**Dependence of the band gap of W3MoSe8 (P-6m2) on pressure**

The target is a band gap of 0.623 eV ± 0.020 eV for W3MoSe8 (P-6m2). The pressure is varied, and each setting is evaluated with PBE in CP2K. The crystal structures used here had previously been relaxed with PBE+D3(BJ). Runs can be carried out at 0, 2, 4 and 8 GPa and at no other settings.

Starting at 0 GPa gave 0.807 eV.

A value that was too high was obtained with the first run, which used an extreme setting. Settings on one side only are left to be tried. 4 GPa was run next and yielded 0.610 eV. The required value of 0.623 eV is reproduced within the tolerance. No further settings were tried.